Using revPBE in GPAW, we look for the biaxial strain in the (0001) plane at which VAl (WC type) has a density of states near the Fermi level of 0.796 states/eV per atom, give or take 0.004 states/eV per atom. Calculations are available only at the following settings: 0, +1.5, +3 and +4.5 %.

The search begins with a run at 0 %, which gives 0.713 states/eV per atom. The first run used the setting at one end of the available range, and its result was too low. That leaves only the settings on one side, so the workflow moves on to +1.5 %, which gives 0.736 states/eV per atom. A straight line through the last two runs reaches the target at about +5.4 %. The nearest setting available is +4.5 %, which gives 0.795 states/eV per atom. Since this is close enough to 0.796 states/eV per atom, within the tolerance, no further runs are needed. The search took three runs in total.